Task: among 9 crystals of space group C2/c, find one with a band gap of 0.5 eV, within 0.1 eV. I compute one candidate at a time, using PBEsol in Quantum ESPRESSO 7.5.

Known mean nearest-neighbour distances of the candidates, from earlier calculations:

\begin{tabular}{lr}
\hline
candidate & mean nearest-neighbour distance (Å) \\
\hline
Al2O3 & 1.793 \\
NiP2 & 2.179 \\
In2O3 & 2.078 \\
Ga2O3 & 1.865 \\
CuS & 2.264 \\
MgZn2 & 2.714 \\
Ti3CN2 & 2.105 \\
BiO2 & 2.123 \\
Mn5C2 & 1.949 \\
\hline
\end{tabular}

For crystals of space group C2/c, I know from earlier results that the band gap is mostly smaller when the mean nearest-neighbour distance is larger. I pick candidates accordingly.

I begin with MgZn2 and get a band gap of 0.0 eV. Below target. The next choice is NiP2, with a smaller mean nearest-neighbour distance of 2.179 Å, giving 0.2 eV. That is below the target. Next is BiO2, with a smaller mean nearest-neighbour distance of 2.123 Å. Result: 1.0 eV. The search did not find the crystal. I expect its mean nearest-neighbour distance to be between 2.123 Å and 2.179 Å, given the results so far and the rule that guided the search. No untried candidate lies in that window. The nearest was NiP2, at 0.2 eV.